Control of the density of states near the Fermi level of HfTiSi2 (P2_1/m) by share of Si replaced by Al

The question was at which share of Si replaced by Al the density of states near the Fermi level of HfTiSi2 (P2_1/m) comes to 0.45 states/eV per atom, within 0.01 states/eV per atom. We answered it with PBE calculations in VASP 6.6.1. Only the settings 0, 6.25, 12.5 and 25 % can be computed.

A first calculation at 6.25 % yielded 0.38 states/eV per atom. The value was too low, but one run cannot show the direction. We therefore ran a second calculation at 12.5 % and obtained 0.41 states/eV per atom.

The last two runs define a straight line that meets the target at roughly 20.8 %. The nearest setting we could use was 25 %, and it gave 0.45 states/eV per atom. This meets the tolerance. In total, the search required three runs.